Which share of Al replaced by In gives YAlN2 (P3m1) the desired volume per atom

We ask at which share of Al replaced by In the volume per atom of YAlN2 (P3m1) reaches 14.8 Å³, within 0.1 Å³. PBEsol calculations in GPAW answer this. Calculations are available only at 0, 33.3, 66.7 and 100 %.

The first run, at 0 %, gives 14.0 Å³.

The search began at an end of the available settings. That result falls short of the target. The next candidate is 66.7 %, on the only side left. It yields 15.7 Å³.

A linear estimate from the last two runs gives about 31 %. We run at 33.3 %, the closest setting, and obtain 14.9 Å³.

It matches the target of 14.8 Å³ within the tolerance. No further runs are needed.